### Finding a suitable electron affinity among sheets that contain sulfur

Which of 12 sheets that contain sulfur has an electron affinity of 5.60 eV, within 0.06 eV? To answer this, we calculate the electron affinity with LDA in Quantum ESPRESSO, one candidate at a time. These calculations start from structures that had been relaxed with r2SCAN+D3(BJ), not with the method used for the values themselves.

We begin with what is already known. Earlier calculations provide the band gap for every candidate, and these values are collected here.

```
candidate,form,band gap (eV)
Mo2TeSe2S,2 layers,1.2
Bi2S3,"turned 180°, S over Bi",0.7
MoSeS,2 layers,1.2
ZrHfS4,single layer,1.1
InS,3 layers,1.0
ZrS2,3 layers,1.0
NbSeSBr2,2 layers,1.0
WMoTe2S2,2 layers,1.1
GaS,"parallel, S over Ga",2.0
Hf2TiS6,2 layers,0.5
WMoSe2S2,3 layers,1.0
Zr2Se3S,single layer,0.5
```

The choice is guided by earlier results for sheets that contain sulfur. In these, a larger band gap mostly comes with a smaller electron affinity.

Our first choice is InS, and its electron affinity turns out to be 5.12 eV. Below the target: a smaller band gap is needed, and Bi2S3, at 0.7 eV, gives 5.61 eV. Bi2S3 meets the target with 5.61 eV. The search took two runs.